**Locating a crystal with a given elastic constant C13 among crystals of four elements**

In this exercise, the elastic constant C13 of 10 crystals of four elements is calculated one candidate at a time, using PET-OMat-S in UPET, until one comes within 7.0 GPa of 50.0 GPa. From previous calculations we already know the mean nearest-neighbour distance of each candidate. These values are collected in the following table.

| candidate | mean nearest-neighbour distance (Å) |
|---|---|
| Ta3Ga2Mo3C4 (P3m1) | 2.2591 |
| CaLiGaP2 (I-4m2) | 2.6018 |
| CdGeTeS (R3m) | 2.7243 |
| LaTi2BiO6 (P4/mmm) | 2.1405 |
| Al4Sb2PN (R3m) | 2.3198 |
| HfTi2CN2 (P3m1) | 2.1747 |
| Si4Ge3SnC8 (R3m) | 1.9250 |
| Ta3Mo3Si2C4 (P3m1) | 2.2465 |
| HfNb2WN2 (P4mm) | 2.1833 |
| In2AgAuSn2 (P-6m2) | 3.0243 |

To guide the choice, we rely on earlier results for crystals of four elements: where the mean nearest-neighbour distance is larger, the elastic constant C13 is mostly lower.

The first candidate is Ta3Ga2Mo3C4, whose elastic constant C13 comes out at 157.8 GPa. This is too high, so the next candidate should have a larger mean nearest-neighbour distance: CdGeTeS, with 2.7243 Å. It gives 5.8 GPa. A linear estimate from the last two results suggests a mean nearest-neighbour distance of about 2.5890 Å. Among those left, CaLiGaP2 is nearest, with 2.6018 Å. Its result is 22.0 GPa. The last two results, joined by a straight line, point to a mean nearest-neighbour distance near 2.3901 Å. We therefore try Al4Sb2PN (2.3198 Å), the nearest remaining candidate, and obtain 44.2 GPa. That matches the target of 50.0 GPa within the tolerance, and the search is complete after four runs.